The search covers 11 crystals of space group Pm. The target is a formation energy of −0.58 eV/atom with a tolerance of 0.03 eV/atom, and each candidate is calculated singly with PBE+D3(BJ) in VASP 6.6.1. The starting point is the mean nearest-neighbour distance of each candidate, taken from earlier calculations. The table lists them.

```
candidate    mean nearest-neighbour distance (Å)
AlGaCO                                     1.922
SnTeS                                      2.727
GaSbTeSe2                                  2.743
Hf4SeS7                                    2.544
Mo4Te2SeS5                                 2.463
NbReTe2S2                                  2.524
ReMo3S8                                    2.391
HfSnTeS3                                   2.605
NbW2MoSe5S3                                2.463
Sb8TeSe4S7                                 2.598
NbW3SeS7                                   2.422
```

Earlier results for crystals of space group Pm show that a larger mean nearest-neighbour distance mostly goes with a higher formation energy. This trend guides the choice of candidates. NbW3SeS7 is calculated first. The result is −0.95 eV/atom. The result is below the target. Moving to a larger mean nearest-neighbour distance leads to HfSnTeS3, whose mean nearest-neighbour distance is 2.605 Å. The calculation gives −0.90 eV/atom. Too low a value calls for a larger mean nearest-neighbour distance. The candidate GaSbTeSe2, with 2.743 Å, is calculated next and gives −0.25 eV/atom. A linear estimate from the last two results places the target near a mean nearest-neighbour distance of 2.673 Å. The closest remaining candidate is SnTeS, at 2.727 Å. Its result is −0.27 eV/atom. The search ends without a match. The results so far and the rule that guided the search put the mean nearest-neighbour distance of the wanted crystal between 2.605 Å and 2.727 Å. None of the untried candidates falls in that range. The closest result was that of SnTeS, at −0.27 eV/atom.